Which of 10 crystals of space group C222 that contain oxygen had a density of 6.75 g/cm³, within 0.10 g/cm³? To find out, we calculated the density of one candidate at a time, using SevenNet-l3i5 in SevenNet. To guide the search, we used the mean atomic mass, which was already known for all candidates. The table below gives it.

| candidate | mean atomic mass (u) |
|---|---|
| Sn2CO6 | 38.4 |
| Si2CO6 | 18.2 |
| Hf2SiGeO8 | 48.8 |
| HfSi2GeO8 | 36.3 |
| TiSn2O6 | 42.4 |
| Ge2CO6 | 28.1 |
| ZrTiGe2O8 | 34.4 |
| Zr3MoO8 | 41.5 |
| TiC2O6 | 18.7 |
| Ti2GeO6 | 29.4 |

Our choice was guided by earlier results for crystals of space group C222 that contain oxygen. In those, a higher mean atomic mass had mostly come with a higher density. Our first calculation was for Ge2CO6, which gave 3.48 g/cm³. Too low. We moved to a crystal with a higher mean atomic mass and chose TiSn2O6, at 42.4 u. Its result was 3.11 g/cm³. The calculation for TiSn2O6 moved away from the target. This went against the rule of thumb, so the mean atomic mass did not tell the whole story. The search continued. We were below the target. Following the rule of thumb, we tried Hf2SiGeO8, whose mean atomic mass of 48.8 u is higher. The result was 6.73 g/cm³. This was the crystal we had been looking for, so the search stopped here.